### The share of O replaced by F at which MgO (rock salt) reaches a given maximum gap near the Fermi level

The task here is to find the share of O replaced by F at which the maximum gap near the Fermi level of MgO (rock salt) comes to 4.71 eV, within 0.10 eV. We answer it by calculation with r2SCAN in GPAW. Only a discrete set of settings can be examined here, namely 0, 6.25, 12.5 and 25 %.

At 6.25 %, the starting point, the result is 5.17 eV. Too high, then. To learn which way the value moves, a second run is made at 0 %, yielding 5.80 eV. Drawing a straight line through the last two results, we expect the target at about 10.8 %. The closest setting we can use is 12.5 %. It gives 4.65 eV. With this result inside the tolerance, the search is complete. It took three runs.